Among 16 crystals that contain titanium, one was sought whose density came to 6.946 g/cm³, to within 0.100 g/cm³. The candidates were calculated one by one with r2SCAN+D3(BJ), using VASP.

The values of the mean atomic mass, known in advance for each candidate, are collected below.

| candidate | structure | mean atomic mass (u) |
|---|---|---|
| TiSe2 | CdI2 type | 68.6 |
| Ti4SeS7 | P3m1 | 41.2 |
| TiSe3 | P2_1/m | 71.2 |
| TiSeS | R3m | 53.0 |
| TiW2MoSe8 | Pmm2 | 95.3 |
| TiMoS4 | P-6m2 | 45.3 |
| TiPbBr6 | P312 | 91.8 |
| TiPtTe2Se2 | Pm | 109.3 |
| TiTaSe4 | P-3m1 | 90.8 |
| TiMoSe2S2 | P3m1 | 61.0 |
| TiSe2 | P6_3/mmc | 68.6 |
| Ti2PTe2 | R-3m | 76.4 |
| Ti2TaReS8 | P2/m | 59.9 |
| Ti2Re2Se7S | P3m1 | 87.8 |
| TiSnS4 | P3m1 | 49.1 |
| TiSnSeS3 | P3m1 | 57.0 |

Among crystals that contain titanium, a higher mean atomic mass had mostly gone with a higher density in earlier results. The choice of candidates followed this trend. A first calculation, for TiSeS, gave a density of 4.240 g/cm³. Too low a value led to TiW2MoSe8, whose mean atomic mass of 95.3 u was higher. The calculation gave 7.610 g/cm³. A straight line through the last two results put the target at a mean atomic mass of about 87.0 u. Of the candidates left, Ti2Re2Se7S came nearest, at 87.8 u, and it gave 6.944 g/cm³. The crystal examined last was accordingly the one being looked for.